Out of 11 crystals of space group Cm that contain antimony, we look for one with a Young's modulus of 60.72 GPa, within 3.00 GPa, and compute the Young's modulus one candidate at a time with PET-OMat-S in UPET.

Here is the mean nearest-neighbour distance for each candidate, taken from earlier calculations.

```
candidate       mean nearest-neighbour distance (Å)
Ga6SbAs5                                      2.503
Al2In6SbN7                                    2.113
Al6Sb3AsP2                                    2.483
Al3Ga3Bi2SbAs3                                2.556
Sr2MgCd3Bi2Sb2                                3.044
B3SbAsP                                       2.036
In2AuSb3                                      2.752
Al2GaSbP2                                     2.431
Al2GaInSb4                                    2.711
Mg4In8SbAs3                                   2.821
Al3GaIn2SbAs5                                 2.530
```

Earlier results for crystals of space group Cm that contain antimony show that those with a larger mean nearest-neighbour distance mostly have a lower Young's modulus. We use that to pick which candidate to try. We begin with Mg4In8SbAs3 and get 19.62 GPa. Too low. We move to a smaller mean nearest-neighbour distance and take Al3Ga3Bi2SbAs3, whose mean nearest-neighbour distance is 2.556 Å. It gives 72.38 GPa. That lands too high. We choose Al2GaInSb4, which has a larger mean nearest-neighbour distance of 2.711 Å, and get 61.69 GPa. That matches what we want, so this crystal is our answer.